Pressure and the minimum optical phonon frequency of TeO3 (R-3c)

Search log for TeO3 (R-3c): which pressure gives a minimum optical phonon frequency of 203.5 cm⁻¹, with a tolerance of 0.5 cm⁻¹? Each point is a PBE calculation in VASP. Of all possible settings, only 0, 5, 10 and 15 GPa can be used in a run.

A first run is made at 0 GPa and gives 193.8 cm⁻¹. With the starting run at the edge of the range and its value too low, all remaining candidates lie on one side. Result for 10 GPa: 201.5 cm⁻¹.

Going further in the same direction, to 15 GPa, gives 203.5 cm⁻¹, since the last step did not go far enough. Close enough to 203.5 cm⁻¹. Done after three runs.